The search covers 11 films with (11-20) faces, looking for a surface energy of 1.89 J/m² with a tolerance of 0.06 J/m². Each candidate is calculated separately with PET-OMat-S+D3(BJ) in UPET 0.3.1. Values of the mean nearest-neighbour distance, known from earlier calculations, are given for each candidate in the table below.

| candidate | crystal structure | film | mean nearest-neighbour distance (Å) |
|---|---|---|---|
| Zn2SeS(11-20) | P3m1 | 5.8 Å | 2.3216 |
| CdHgSeS(11-20) | R3m | 8.5 Å | 2.5287 |
| MgZn2Cd2Te5(11-20) | R3m | 6.7 Å | 2.6854 |
| AlBPN(11-20) | P3m1 | 9.5 Å | 1.7184 |
| BeO(11-20) | wurtzite | 8.1 Å | 1.5900 |
| Ga3SbAs2(11-20) | P3m1 | 4.2 Å | 2.4638 |
| SrSb2O6(11-20) | P-31m | 10.7 Å | 2.0316 |
| ZnCdSe2(11-20) | R3m | 16.8 Å | 2.4890 |
| In2AsP(11-20) | R3m | 8.6 Å | 2.5685 |
| AlGaO3(11-20) | R-3 | 4.9 Å | 1.8417 |
| MgZn2S3(11-20) | R3m | 5.8 Å | 2.3041 |

Earlier results for films with (11-20) faces show that those with a larger mean nearest-neighbour distance mostly have a lower surface energy, and this guides the choice of candidates.

The first candidate is ZnCdSe2(11-20), with a surface energy of 0.44 J/m².

A value that is too low calls for a smaller mean nearest-neighbour distance, so BeO(11-20), whose mean nearest-neighbour distance is 1.5900 Å, is calculated next, giving 1.92 J/m².

This crystal is the one sought, which ends the search after two runs.